The search covers 13 crystals of space group P3m1 and seeks a Debye temperature of 501.98 K, within 10.00 K. Each step is one PET-OMAD-S calculation in UPET. Known volumes per atom of the candidates, from earlier calculations:

```json
[
  {"candidate": "AlGaInAs3", "volume per atom (Å³)": 24.6},
  {"candidate": "Zn3CdO4", "volume per atom (Å³)": 12.8},
  {"candidate": "ZnCdTeSe", "volume per atom (Å³)": 28.1},
  {"candidate": "ZrHf2CN2", "volume per atom (Å³)": 11.8},
  {"candidate": "Ga4SbAs3", "volume per atom (Å³)": 24.1},
  {"candidate": "Zn2Cd4Te3Se3", "volume per atom (Å³)": 29.1},
  {"candidate": "ZnSiN2", "volume per atom (Å³)": 10.5},
  {"candidate": "In2CS", "volume per atom (Å³)": 20.6},
  {"candidate": "MgCdTe2", "volume per atom (Å³)": 33.8},
  {"candidate": "MgCd2Te2Se", "volume per atom (Å³)": 31.6},
  {"candidate": "ZrHf2MoN4", "volume per atom (Å³)": 11.4},
  {"candidate": "InAg3Au3Sn", "volume per atom (Å³)": 18.1},
  {"candidate": "GaIn2Sb3", "volume per atom (Å³)": 32.6}
]
```

Since earlier results for crystals of space group P3m1 mostly pair a larger volume per atom with a lower Debye temperature, the search is guided by the volume per atom.

The first candidate is GaIn2Sb3. Its Debye temperature comes out as 203.89 K. Since the value is too low, the next candidate has a smaller volume per atom: InAg3Au3Sn, with 18.1 Å³. Result: 154.51 K. Against the rule of thumb, the result for InAg3Au3Sn lies further from the target. Volume per atom alone does not decide the outcome, and the search goes on. To raise the result, the next crystal has a smaller volume per atom: ZrHf2MoN4, 11.4 Å³, giving 505.61 K. With this result the target 501.98 K is met, and this crystal is the answer.